Among 12 crystals of space group P2 that contain oxygen, one with a density of 7.73 g/cm³ within 0.10 g/cm³ is sought. Candidates are calculated one after the other with PBE using CP2K.

The table below gives the mean atomic mass of the candidates, known before the search begins.

<table>
<tr><th>candidate</th><th>mean atomic mass (u)</th></tr>
<tr><td>TaAl2BiO8</td><td>48</td></tr>
<tr><td>TaVAl2O8</td><td>34</td></tr>
<tr><td>InCuW2O8</td><td>56</td></tr>
<tr><td>HfSiO4</td><td>45</td></tr>
<tr><td>YScTa2O8</td><td>52</td></tr>
<tr><td>TaNbAl2O8</td><td>38</td></tr>
<tr><td>AlCuW2O8</td><td>49</td></tr>
<tr><td>ZrSiGePbO8</td><td>44</td></tr>
<tr><td>HfSi2GeO8</td><td>36</td></tr>
<tr><td>HfSiSnO6</td><td>47</td></tr>
<tr><td>HfSiGePbO8</td><td>51</td></tr>
<tr><td>SiSn3O8</td><td>43</td></tr>
</table>

Among crystals of space group P2 that contain oxygen, a higher mean atomic mass has generally been found to accompany a higher density in earlier results. The selection of candidates is guided accordingly.

As the first candidate, TaVAl2O8 is calculated, yielding a density of 5.82 g/cm³.

To raise the result, a candidate with a higher mean atomic mass is selected, namely HfSiO4 (45 u). It yields 4.76 g/cm³.

This departs from the rule of thumb: the result for HfSiO4 lies further from the target, so factors other than the mean atomic mass must also play a part. Since the result falls short of the target, the next candidate is chosen with a higher mean atomic mass. This is InCuW2O8, with a mean atomic mass of 56 u, and its calculation yields 7.73 g/cm³.

The deviation from the target lies within the tolerance. This crystal is accordingly the one sought, found after three runs.